Calculations with PBEsol in GPAW are used to establish the pressure that gives SiPbN2F2 (Cmmm) a density of 7.252 g/cm³, to within 0.020 g/cm³. The available settings are restricted to 0, 2.5, 5 and 7.5 GPa.

The first run, at 0 GPa, gives 7.135 g/cm³.

A value that is too low has been obtained up to this point. Given that pressure raises the density, the next run is made at 2.5 GPa. The result is 7.251 g/cm³.

The run at 2.5 GPa gives 7.251 g/cm³, which satisfies the target. In all, two runs were required.